The search covers 11 crystals that contain zirconium and seeks an elastic constant C44 of 168.87 GPa, within 5.00 GPa, using PET-OMAD-S in UPET for one candidate after another. The following table gives the formation energy of each candidate from earlier calculations.

```
candidate              formation energy (eV/atom)
ZrAl3 (Cu3Au type)                        -0.4740
Zr2HfN3 (P-3m1)                           -1.9695
ZrSiCN (P4/mmm)                           -0.4627
ZrTaV2Ge2 (P4mm)                          -0.5860
Zr4AlCd (P-6m2)                           -0.2107
ZrPtSi (half-Heusler)                     -1.0618
Zr5CN4 (R-3m)                             -1.7913
Zr3Ta2MoC6 (P3m1)                         -0.7346
Zr2Nb2VN5 (R3m)                           -1.4724
ZrAu2 (I4/mmm)                            -0.6417
ZrMoCN (P4/mmm)                           -0.8561
```

In earlier results for crystals that contain zirconium, the elastic constant C44 is mostly lower when the formation energy is higher. The candidates are chosen with this in mind.

The first result, for ZrPtSi, is 67.18 GPa. That is too low, so the next candidate has a lower formation energy: Zr2HfN3, with a formation energy of -1.9695 eV/atom. It gives 187.02 GPa. The last two results, joined by a straight line, point to a formation energy of about -1.8320 eV/atom. Zr5CN4 (-1.7913 eV/atom) lies nearest and gives 171.57 GPa. The crystal therefore fits the target, which ends the search.